I want to find the strain along [100] under uniaxial stress at which V2MoO8 (Cmm2) has a mean nearest-neighbour distance of 1.7244 Å, within 0.0006 Å. For this I use PBEsol in the unnamed code. Keep in mind that the only settings I am able to compute are -1, 0, +1 and +2 %.

Starting at +2 %, I find 1.7327 Å.

Since the value is too high and stretching a crystal usually moves its atoms apart, I shift to 0 %. The result there is 1.7244 Å.

That meets the target: at 0 % the value is 1.7244 Å, and it took two runs.